Picking a candidate from crystals of space group Cmmm by bulk modulus

Among 11 crystals of space group Cmmm, we want one whose bulk modulus is 266.11 GPa, within 8.00 GPa. The bulk modulus is calculated for each candidate in turn, with PET-OMat-S in UPET. Earlier calculations give the following mean nearest-neighbour distance for each candidate.

| candidate | mean nearest-neighbour distance (Å) |
|---|---|
| ZrHfNb2N4 | 2.24 |
| SrEuAl8 | 2.78 |
| ZrTiNi8As4 | 2.40 |
| MnFe6Pt | 2.47 |
| Ti2Al6CuPt3 | 2.71 |
| WMo | 2.75 |
| YRh2ReSi2 | 2.55 |
| Al3Ga | 2.87 |
| LaNi2Cu3 | 2.55 |
| WMoSi4 | 2.61 |
| SnPb3S4 | 2.97 |

The choice is guided by earlier results for crystals of space group Cmmm, where a larger mean nearest-neighbour distance usually came with a lower bulk modulus.

Our first run is on SrEuAl8, which gives 56.11 GPa. Since the value is too low, we try ZrHfNb2N4, which has a smaller mean nearest-neighbour distance of 2.24 Å. Result: 263.54 GPa. That matches the target of 266.11 GPa, and the search ends with this crystal.